Determination of the biaxial strain in the (001) plane that gives PbTiO3 (P4mm) a specified band gap

For PbTiO3 (P4mm), the biaxial strain in the (001) plane is varied until the calculated band gap equals 3.385 eV within 0.009 eV. All runs use G0W0@PBE in VASP. The calculations were performed on structures that had been relaxed beforehand with PBEsol. Calculations are available only at the following settings: 0, +0.8, +1.6 and +2.4 %.

An initial run is made at 0 % and gives 3.494 eV. With the first run at the limit of the range giving too high a value, the remaining settings all lie on one side of it. Of these, +0.8 % is taken next. The result is 3.388 eV. This satisfies the tolerance, and the search is concluded.